Transverse speed of sound as a selection criterion within crystals of space group I-42d that contain selenium

The question here is which of 11 crystals of space group I-42d that contain selenium has a transverse speed of sound of 2.981 km/s, within 0.100 km/s. The transverse speed of sound was calculated with PBEsol in VASP 6.6.1, for one candidate at a time. We list below the mean atomic mass of all candidates, which is known beforehand.

| candidate | mean atomic mass (u) |
|---|---|
| B2SeC | 28.15 |
| AlCuSe2 | 62.12 |
| Mg2TeSe | 63.80 |
| Be2SeS | 32.26 |
| TlCuSe2 | 106.47 |
| Zn2TeSe | 84.33 |
| AlAgSe2 | 73.20 |
| GaAgSe2 | 83.88 |
| Cd2TeSe | 107.85 |
| Hg2TeSe | 151.94 |
| Cd2SeS | 83.96 |

For crystals of space group I-42d that contain selenium, earlier results indicate that the transverse speed of sound is mostly lower where the mean atomic mass is higher. The choice of candidates follows this trend. We started with TlCuSe2, which gives 1.641 km/s. Too low a value calls for a lower mean atomic mass. The next candidate is AlAgSe2, at 73.20 u, and it gives 1.903 km/s. The value lies below the target. A crystal with a lower mean atomic mass is therefore next: Be2SeS, whose mean atomic mass is 32.26 u. It gives 4.150 km/s. Fitting a straight line to the last two results gives a mean atomic mass of about 53.56 u for the target. The next candidate is AlCuSe2 (62.12 u), the nearest one remaining, which gives 2.469 km/s. We ended the search at this point. Both the values obtained so far and the rule used to pick candidates indicate that the wanted crystal should have a mean atomic mass between 32.26 u and 62.12 u. No candidate left untried lies in this window. The nearest value came from AlCuSe2 (2.469 km/s).